One at a time, 14 crystals of three elements are calculated with PW91 in GPAW until one reaches a minimum direct gap of 1.713 eV, within 0.200 eV. The geometries used here were relaxed with PBE in an earlier step. The table lists the known mean atomic mass of each candidate.

| candidate | structure | mean atomic mass (u) |
|---|---|---|
| CsSnF3 | cubic perovskite | 61.72 |
| SiGeO4 | Cmmm | 27.45 |
| ZnCd2Te3 | P3m1 | 112.17 |
| CaAl2S4 | spinel | 31.75 |
| KAsF6 | R-3 | 28.50 |
| Bi2SeO2 | I4/mmm | 105.79 |
| LaLuO3 | P3m1 | 72.38 |
| Cu3I2Br | Imm2 | 87.39 |
| Ga2AsP | Pmc2_1 | 61.34 |
| Ga3InO6 | Cm | 42.00 |
| ScInO3 | Cm | 41.55 |
| Mg3SeS2 | P3m1 | 36.00 |
| PdPtF8 | C2 | 45.35 |
| ScPO4 | I4_1/amd | 23.32 |

The choice draws on earlier results for crystals of three elements: there, a higher mean atomic mass usually comes with a smaller minimum direct gap. The first candidate is SiGeO4, with a minimum direct gap of 2.686 eV. This is too high, so the next candidate has a higher mean atomic mass: PdPtF8, at 45.35 u. It gives 0.734 eV. A straight line through the last two results puts the target at a mean atomic mass of about 36.37 u. Of the remaining candidates, Mg3SeS2 comes nearest, at 36.00 u, and gives 2.626 eV. Drawing a straight line through the two latest points gives a mean atomic mass near 40.51 u, so ScInO3 (41.55 u) is next. It gives 2.359 eV. Above the target. Next is Ga3InO6, whose mean atomic mass is higher at 42.00 u, giving 1.684 eV. With this result, the crystal sought is found after five runs.